The question here is which of 10 crystals that contain gallium has a density of states near the Fermi level of 0.062 states/eV per atom, within 0.010 states/eV per atom, where the density of states near the Fermi level is calculated with PBE in VASP one candidate at a time. Below is the mean nearest-neighbour distance of every candidate as obtained in earlier calculations.

```
candidate	structure	mean nearest-neighbour distance (Å)
Ta2GaC	P6_3/mmc	2.3457
ZnGa2	P4/mmm	2.6689
Al3Ga3Ni2Pt2	Pm	2.4888
NaGaBiI	P6_3mc	2.8996
Ga4AsP2N	R3m	2.2496
GaBSb2	P3m1	2.4080
Ga2Ni3Ag3	Pmmm	2.6394
Ga2Au	I4/mcm	2.6480
Al3GaPd4	R3	2.5720
GaCu	P3m1	2.6035
```

For crystals that contain gallium, earlier results suggest that the mean nearest-neighbour distance and the density of states near the Fermi level mostly rise together, so those with a larger mean nearest-neighbour distance tend to have a higher density of states near the Fermi level. This guides the choice.

For NaGaBiI, the first candidate, the calculation yields 0.627 states/eV per atom. The target lies below this value. The next crystal should have a smaller mean nearest-neighbour distance, and Ga4AsP2N, at 2.2496 Å, is chosen. Its result is 0.062 states/eV per atom. With this result the search is complete, as this crystal is the one we set out to find.